The thickness of a film with (100) faces at which the mean nearest-neighbour distance of Sr5TeSe4 (I4/m) reaches 3.0439 Å, within 0.0020 Å, was determined from PBEsol calculations performed with the unnamed code. The available settings are restricted to 5, 9.9, 14.9 and 19.9 Å.

A value of 3.0374 Å resulted from the initial run at 14.9 Å. A second run at 9.9 Å was made to determine the direction, since the first value was too low. It yielded 3.0039 Å. A step in the opposite direction, to 19.9 Å, was taken because the previous one had increased the deviation. This gave 3.0435 Å. Agreement within the tolerance was thereby reached after three runs, and the search was ended.